The target is a minimum direct gap of 1.28 eV for HfWO5 (Pm), with a tolerance of 0.01 eV. The setting to be varied is the strain along [001] under uniaxial stress. All runs use r2SCAN in VASP. Runs are possible at -1.2, 0, +1.2 and +2.4 %, and at no other setting.

The first setting is 0 %. It gives 1.34 eV. So far the value is too high. To learn which way to go, we calculate at +1.2 % as well. This gives 1.31 eV.

A straight line through the last two runs reaches the target at about +2.4 %. The nearest available setting is +2.4 %. It gives 1.28 eV. This lies within the tolerance of the target, so the search ends.

The table gives every run from the steps above. Rows follow the order of calculation.

| strain (%) | minimum direct gap (eV) |
|---|---|
| 0 | 1.34 |
| 1.2 | 1.31 |
| 2.4 | 1.28 |